This section determines the shear strain between [110] and [001] at which C (diamond) attains a band gap of 5.175 eV, with a tolerance of 0.020 eV. All runs use HSE06 in VASP 6.6.1. A separate relaxation with PBEsol supplied the crystal structures. Calculations can be run only at the settings 0, +1.5, +3 and +4.5 %.

The first run, at +4.5 %, gives 5.129 eV.

The opening run sat at one end of the range of settings. Its value is too low. This leaves only the settings on one side. The search continues with +3 %, which yields 5.226 eV. No available setting meets the target of 5.175 eV. The two neighbouring settings +3 % and +4.5 % give results on either side of it. Both miss the tolerance. The nearest result is that of +4.5 %, which gives 5.129 eV. Linear interpolation places the target at about +3.8 %.